To find the biaxial strain in the (001) plane at which W3Mo (Fm-3m) attains a volume per atom of 15.389 Å³, within 0.040 Å³, we performed a series of PBEsol calculations with Quantum ESPRESSO 7.5. Since runs are possible only at -2, -1, 0, +1 and +2 %, the answer is restricted to these values.

At 0 %, the initial run gives 15.569 Å³.

It is known that stretching a crystal usually gives it more volume. As the current result was too high, this pointed to -2 % as the next setting, and the run there gave 15.186 Å³.

The straight line defined by the last two results crosses the target at approximately -0.9 %, so the next run was made at -1 %, the nearest available setting. It yields 15.377 Å³.

This value lies within the tolerance, so the search was complete after three runs.